Crystals that contain yttrium: selection by elastic constant C12

This section searches 10 crystals that contain yttrium for one with an elastic constant C12 of 41.0 GPa to within 3.0 GPa, calculating the elastic constant C12 of each candidate in turn with PBE in the unnamed plane-wave code. The candidates and their mean nearest-neighbour distance, taken from earlier calculations:

\begin{tabular}{lr}
\hline
candidate & mean nearest-neighbour distance (Å) \\
\hline
CaLiY6 (P-6m2) & 3.54 \\
YVO3 (cubic perovskite) & 2.07 \\
YScAlN3 (P3m1) & 2.23 \\
YTlO3 (R32) & 2.25 \\
Y2AlGaN4 (P3m1) & 2.02 \\
Y2CN (R-3m) & 2.48 \\
KYHf2O6 (Fm-3m) & 2.23 \\
LiY6Al (P-6m2) & 3.33 \\
Y2ZnPt (P4/mmm) & 3.05 \\
YSc4N5 (I4/mmm) & 2.23 \\
\hline
\end{tabular}

The selection uses a trend seen in earlier results for crystals that contain yttrium: a larger mean nearest-neighbour distance mostly comes with a lower elastic constant C12.

Run 1: CaLiY6, elastic constant C12 24.9 GPa. The result is too low. Y2ZnPt, with a smaller mean nearest-neighbour distance of 3.05 Å, follows and gives 62.7 GPa. Linear estimate from the last two points: target at a mean nearest-neighbour distance of about 3.33 Å. Closest remaining candidate: LiY6Al, at 3.33 Å. Result: 32.3 GPa. Search ended without a match. From the results obtained and the search rule, the wanted crystal should have a mean nearest-neighbour distance between 3.05 Å and 3.33 Å. No untried candidate falls in this interval. Closest result: LiY6Al, with 32.3 GPa.